We look for the biaxial strain in the (001) plane at which WMo2S6 (Cm) has a minimum direct gap of 0.39 eV (to within 0.04 eV), using vdW-DF2 in SIESTA 5.4.2. All structures had been relaxed with PBE+D3(BJ) before these calculations. Runs can be performed at -1.5, 0, +1.5 and +3 %, but not at any intermediate setting.

The first calculation, at +1.5 %, yields 0.62 eV. Too high so far. To see which way to move, we add a run at -1.5 %, giving 1.23 eV. A linear estimate from the last two results points to about +2.6 %, so we run at +3 % and obtain 0.38 eV. The target is met at +3 %, with 0.38 eV, after three runs.